**Biaxial strain in the (001) plane as a control on the density of Al6Cu2Ru (I4/mmm)**

The aim is to find the biaxial strain in the (001) plane at which Al6Cu2Ru (I4/mmm) attains a density of 4.55 g/cm³, to within 0.01 g/cm³. Calculations with PBEsol in VASP provide the answer. Runs are available at -1.5, 0, +1.5 and +3 % and at no other settings.

At +3 %, the first calculation yields 4.34 g/cm³. The value so far is too low. Since stretching a crystal usually lowers its density, the search moves to +1.5 %, which gives 4.41 g/cm³. The linear estimate from the last two runs points to about −1.5 %. We run the nearest available setting, −1.5 %, and obtain 4.54 g/cm³. This is within the tolerance of the target value, so the search ends.